**AlRh (CsCl type): pressure needed for a chosen lattice parameter a**

For AlRh (CsCl type), the pressure is varied until the lattice parameter a is 2.939 Å within 0.002 Å. Each run is an r2SCAN calculation in GPAW. The settings open to us are limited to 0, 3, 6 and 12 GPa.

The first run, at 3 GPa, gives 2.975 Å. Next run: 12 GPa, chosen because the value is too high and pressure usually shortens the lattice parameters. It gives 2.939 Å. Target reached within the tolerance after two runs, so no further runs are needed.